Among 10 crystals that contain lithium, one with an effective hole mass of 0.54 mₑ to within 0.04 mₑ is sought. Candidates are calculated one after another, using r2SCAN in VASP 6.6.1.

Values of band gap for the candidates, as obtained in earlier calculations, are collected below.

| candidate | band gap (eV) |
|---|---|
| Li3N (P6_3/mmc) | 1.743 |
| BaCaLi2H6 (Fm-3m) | 2.442 |
| LiCl (wurtzite) | 6.768 |
| Li12BiSb3 (Pm-3m) | 0.868 |
| LiTlCl3 (Fm-3m) | 1.061 |
| LiInO2 (I4_1/amd) | 2.558 |
| NaLiY2S4 (P-1) | 2.365 |
| Cs3RbLi2In2I12 (R3m) | 1.460 |
| LiZrTiBiO6 (Cm) | 3.223 |
| Li4MgP2 (R-3m) | 1.157 |

Among crystals that contain lithium, a larger band gap has in earlier results mostly gone with a larger effective hole mass, and the choice is made accordingly.

1. Starting with LiZrTiBiO6, the calculated effective hole mass is 1.84 mₑ.
2. The result is too high. The next candidate therefore has a smaller band gap: Li12BiSb3, at 0.868 eV, which gives 0.28 mₑ.
3. Joining the two latest results by a straight line gives a band gap of roughly 1.260 eV for the target. Among those left, Li4MgP2, with 1.157 eV, lies nearest. Its result is 0.80 mₑ.
4. This is above the target, so a crystal with a smaller band gap is taken next: LiTlCl3, with a band gap of 1.061 eV. It gives 0.59 mₑ.

The search ends without a match. Given the results so far and the rule that guided the search, the wanted crystal should have a band gap between 0.868 eV and 1.061 eV, yet none of the untried candidates falls in that interval. The closest result was that of LiTlCl3, at 0.59 mₑ.